# Which of the crystals that contain nitrogen reaches a target effective hole mass

Calculations with PBE, run in Quantum ESPRESSO 7.5, are made one candidate at a time to find which of 11 crystals that contain nitrogen reaches an effective hole mass of 0.74 mₑ, within 0.06 mₑ. The crystal structures had been relaxed with PBEsol before these calculations. The table lists the minimum direct gap of each candidate, taken from earlier calculations.

| candidate | structure | minimum direct gap (eV) |
|---|---|---|
| Y2GaBN4 | P3m1 | 1.219 |
| SiGe3Sn2N8 | Cm | 1.183 |
| YAlN2 | P3m1 | 2.457 |
| AlGaIn2N4 | P3m1 | 0.649 |
| La8Te3Se3N4 | Pm | 0.730 |
| B3AsPN | P3m1 | 0.300 |
| HfTiN2O | Cm | 1.762 |
| ZnSiN2 | R3m | 0.738 |
| Sc3AlInN5 | I4mm | 0.378 |
| Li2Mg2PN | R3m | 0.678 |
| YAlN2 | Pm | 1.040 |

Earlier results indicate that, for crystals that contain nitrogen, the effective hole mass is mostly larger where the minimum direct gap is larger. The choice of candidates follows this pattern.

Calculating La8Te3Se3N4 first gives an effective hole mass of 0.83 mₑ. Too high. A smaller minimum direct gap should help, so AlGaIn2N4 (0.649 eV) comes next and yields 0.28 mₑ. Since the value is too low, we turn to Li2Mg2PN, with a larger minimum direct gap of 0.678 eV. The result is 0.38 mₑ. The search ends here without a match. From the results so far and the rule that guided the search, the wanted crystal should have a minimum direct gap between 0.678 eV and 0.730 eV, but none of the untried candidates falls in that range. The closest result came from La8Te3Se3N4, at 0.83 mₑ.